At which biaxial strain in the (001) plane does the strain normal to the plane of NbFeO4 (P2/c) reach −1.8 %, within 0.2 %? We answer this with calculations using r2SCAN in VASP. We can only run the calculations at the following settings: -2, -1, +1 and +2 %. Values in between are not available.

Our first run is at +1 %. It gives −0.9 %.

The current result is too high. We can use what we know, namely that a crystal that is stretched in a plane usually gets thinner across it, to pick +2 % as the next setting. It gives −1.7 %.

We have hit the target of −1.8 % closely enough, so no more runs are needed. In total the search took two runs.